### Screening crystals that contain zirconium by net spin moment per atom

Among 8 crystals that contain zirconium, we look for a net spin moment per atom of 0.302 μB, with a tolerance of 0.008 μB. The net spin moment per atom is calculated with r2SCAN+rVV10 in the unnamed code, one crystal after another.

The mean nearest-neighbour distance of each candidate is known from previous calculations and is given in the table.

| candidate | mean nearest-neighbour distance (Å) |
|---|---|
| Zr2VWO8 (Cmmm) | 1.97 |
| ZrNiF6 (Fm-3m) | 1.98 |
| La2ZrCoO6 (Fm-3m) | 2.15 |
| ZrFe6Ge4 (R-3m) | 2.51 |
| ZrCoF6 (Fm-3m) | 2.01 |
| Ba2ZrMnO6 (P4/mmm) | 2.14 |
| ZrVO4 (Pc) | 1.89 |
| ZrVF6 (Fm-3m) | 2.02 |

For crystals that contain zirconium, earlier results suggest that the mean nearest-neighbour distance and the net spin moment per atom tend to rise together. That helps in choosing which candidate to try. Our first choice is ZrVO4, with a result of 0.167 μB. The result is below the target. Next is ZrNiF6, with a larger mean nearest-neighbour distance of 1.98 Å, which gives 0.250 μB. From the last two results, a linear estimate suggests a mean nearest-neighbour distance of about 2.04 Å. We take ZrVF6, the nearest remaining crystal at 2.02 Å, and get 0.000 μB. This goes against the rule of thumb, since ZrVF6 moved away from the target. The mean nearest-neighbour distance is clearly not the only factor, and the search goes on. Since the value is too low, we move to La2ZrCoO6, which has a larger mean nearest-neighbour distance (2.15 Å). The result is 0.300 μB. This crystal meets the target of 0.302 μB, so the search stops after four runs.